We go through 11 crystals of two elements one at a time, computing the Debye temperature with EAM in LAMMPS, until one lands within 5.0 K of 319.0 K.

Earlier calculations give the mean nearest-neighbour distance for each candidate, listed in the table below.

<table>
<tr><th>candidate</th><th>structure</th><th>mean nearest-neighbour distance (Å)</th></tr>
<tr><td>Co3Ag2</td><td>R-3m</td><td>2.568</td></tr>
<tr><td>CuAg</td><td>P3m1</td><td>2.609</td></tr>
<tr><td>CoCu3</td><td>C2/m</td><td>2.532</td></tr>
<tr><td>FeCu</td><td>R-3m</td><td>2.553</td></tr>
<tr><td>AlAg7</td><td>Fm-3m</td><td>2.884</td></tr>
<tr><td>Co2Cu</td><td>C2/m</td><td>2.495</td></tr>
<tr><td>FePd3</td><td>Pmmm</td><td>2.663</td></tr>
<tr><td>NiAg3</td><td>Cu3Au type</td><td>2.820</td></tr>
<tr><td>TaNi3</td><td>I4/mmm</td><td>2.545</td></tr>
<tr><td>Ni2Mo</td><td>P6_3/mmc</td><td>2.494</td></tr>
<tr><td>Ta3W</td><td>Fm-3m</td><td>2.824</td></tr>
</table>

For crystals of two elements, earlier results link a larger mean nearest-neighbour distance to a lower Debye temperature in most cases. That guides which candidate comes next.

1. First candidate: Ni2Mo. Its Debye temperature comes out at 363.5 K.
2. Since the value is too high, we try CuAg, which has a larger mean nearest-neighbour distance (2.609 Å). Result: 298.0 K.
3. A straight line through the last two results puts the target at a mean nearest-neighbour distance of about 2.572 Å. Of the candidates left, Co3Ag2 comes nearest (2.568 Å) and gives 317.6 K.

This crystal fits 319.0 K, so the search closes after three runs.